**Search for a specified ionisation energy among films that contain aluminium**

Calculations with PBEsol in GPAW are used to search 10 films that contain aluminium for an ionisation energy of 5.8 eV, within 0.1 eV. One candidate is calculated at a time. Earlier calculations provide the band gap for each candidate. These values are given in the following table.

| candidate | crystal structure | film | band gap (eV) |
|---|---|---|---|
| AlP(10-10) | wurtzite | 6.7 Å | 1.739 |
| YAlO3(100) | Pnma | 5.3 Å | 3.282 |
| Al2InAs3(11-20) | P3m1 | 6.2 Å | 0.324 |
| AlCdAsSe(11-20) | R3m | 8.2 Å | 1.671 |
| AlBPN(010) | Cm | 7.7 Å | 0.366 |
| YAlN2(11-20) | R-3m | 4.8 Å | 0.334 |
| AlGa2Sb3(110) | C222_1 | 11.6 Å | 0.528 |
| AlBP2(010) | Cm | 6.6 Å | 0.851 |
| AlGa2As3(100) | Imm2 | 6.0 Å | 0.193 |
| Al5P3N2(110) | – | 10 Å, N at the surface | 0.278 |

Previous results for films that contain aluminium suggest that a larger band gap is mostly accompanied by a higher ionisation energy. The next candidate is chosen on this basis. Starting with AlBP2(010), the calculation yields an ionisation energy of 5.3 eV. To raise the result, the next crystal has a larger band gap: AlCdAsSe(11-20), at 1.671 eV. Its calculation gives 5.6 eV. The result lies below the target, so AlP(10-10) is taken next because of its larger band gap of 1.739 eV. It gives 5.8 eV. This crystal meets the target of 5.8 eV within the tolerance and is the one sought.